This section concerns the biaxial strain in the (10-10) plane needed for the minimum direct gap of CdTe (wurtzite) to reach 0.642 eV, within a tolerance of 0.008 eV. I ran PBEsol calculations in GPAW 26.7.0 at successive settings. Calculations can be carried out only at the following settings: -1.6, -0.8, 0, +0.8 and +1.6 %.

The first run, at 0 %, gave 0.715 eV.

With the result above the target and no direction yet known, I tried +0.8 % next, which gave 0.641 eV. This lies within the tolerance around the target of 0.642 eV, so I ended the search after two runs.